For ZrTi2Pb3O9 (Cmmm), the lattice parameter b depends on pressure. The aim is a value of 17.113 Å, within 0.010 Å. The calculations are done with MACE-MPA-0 in MACE 0.3.16. The settings at which a calculation may be performed are restricted to 0, 2, 4, 6 and 8 GPa.

Start at 0 GPa. The result is 17.196 Å.

So far the result was too high. It is known that pressure usually shortens the lattice parameters. That pointed to 2 GPa as the next setting. The run gave 17.110 Å.

The run at 2 GPa gives 17.110 Å. This meets the target of 17.113 Å. The search took two runs.

Between the runs, the value 17.113 Å is reached at roughly 1.93 GPa. This comes from interpolation.